# TiAl (P4/mmm): tuning the density through the pressure

The target is a density of 4.001 g/cm³ for TiAl (P4/mmm), with a tolerance of 0.010 g/cm³. The setting to be varied is the pressure. All runs use PBEsol in VASP 6.6.1. Runs are possible at 0, 2, 4, 6 and 8 GPa, and at no other setting.

At 0 GPa, the starting point, the value is 3.941 g/cm³. The current value is too low. We recall that pressure raises the density. This points to 2 GPa as the next setting, and the calculation gives 4.005 g/cm³. That value falls within the tolerance, and the search stops here.